**Selecting among films that contain rubidium by minimum direct gap**

The search covers 10 films that contain rubidium for a minimum direct gap of 4.55 eV ± 0.10 eV. Each candidate is calculated separately with PBEsol in GPAW. Earlier calculations provide the following mean nearest-neighbour distances for the candidates.

```
candidate           crystal structure                     film  mean nearest-neighbour distance (Å)
RbIn3Au2Te6(101)                    –   8 Å, Au at the surface                                2.765
Rb2SnCl6(111)                   Fm-3m                    5.8 Å                                2.651
CsRb3CuIrC4(11-20)               P3m1                   10.9 Å                                2.085
RbBSe3(010)                    P2_1/c                   18.4 Å                                2.328
RbAuS(100)                          –  10 Å, Au at the surface                                2.646
CsRbCl2(10-10)                  P-3m1                   16.0 Å                                3.251
Rb2CaHfSe4(010)                  C2/m                    8.1 Å                                2.795
CsRbSiI5Br(010)                  Imm2                    7.9 Å                                2.841
RbLiS(100)                     P4/nmm                   13.1 Å                                2.704
Rb2K3Cl5(010)                    C2/m                    5.3 Å                                3.155
```

In earlier results for films that contain rubidium, the mean nearest-neighbour distance and the minimum direct gap mostly rise together. A candidate with a larger mean nearest-neighbour distance is therefore expected to have a larger minimum direct gap.

The search starts with RbBSe3(010): minimum direct gap is 1.71 eV. The value is too low. Rb2K3Cl5(010), whose mean nearest-neighbour distance is larger at 3.155 Å, gives 4.30 eV. Estimating linearly, the target corresponds to a mean nearest-neighbour distance of about 3.235 Å. CsRbCl2(10-10), at 3.251 Å, is run next and gives 4.58 eV. The target is met within the tolerance, and this crystal ends the search.